# Which of the crystals of space group Pmmm that contain ruthenium has the wanted density of states near the Fermi level?

We looked for a crystal among 12 crystals of space group Pmmm that contain ruthenium whose density of states near the Fermi level is 0.931 states/eV per atom, with a tolerance of 0.030 states/eV per atom. Each candidate was calculated in turn with PBE in GPAW. For each candidate, the mean nearest-neighbour distance is known from previous calculations:

```
candidate	mean nearest-neighbour distance (Å)
TaCoRhRu	2.687
MnPdPtRu	2.719
NbCoRuMo	2.702
Ta2Co3Ru3	2.642
Ta2Ni3Ru3	2.645
Hf2TiRuN4	2.191
Hf2RuWN4	2.215
HfRu2W	2.744
MnRu3	2.624
NbCoNiRu	2.638
Al4CuIrRu2	2.575
Ta2Al3Ru3	2.666
```

Our choice was guided by earlier results for crystals of space group Pmmm that contain ruthenium, where those with a larger mean nearest-neighbour distance mostly also have a higher density of states near the Fermi level.

1. First we calculated Ta2Al3Ru3: 0.482 states/eV per atom.
2. This is lower than we want, so we went to HfRu2W, whose mean nearest-neighbour distance of 2.744 Å is larger. We get 1.052 states/eV per atom.
3. The linear estimate from the last two results is a mean nearest-neighbour distance of about 2.727 Å. We chose MnPdPtRu, the nearest of those left at 2.719 Å, and got 1.113 states/eV per atom.
4. Against our rule of thumb, MnPdPtRu ends up further from the target. This shows that the mean nearest-neighbour distance is not the only thing that counts, so we continued the search. Since that is too high, we pick a crystal with a smaller mean nearest-neighbour distance, namely TaCoRhRu at 2.687 Å. It gives 0.954 states/eV per atom.

That does it. TaCoRhRu comes out at 0.954 states/eV per atom, and we reached the target of 0.931 states/eV per atom in four runs.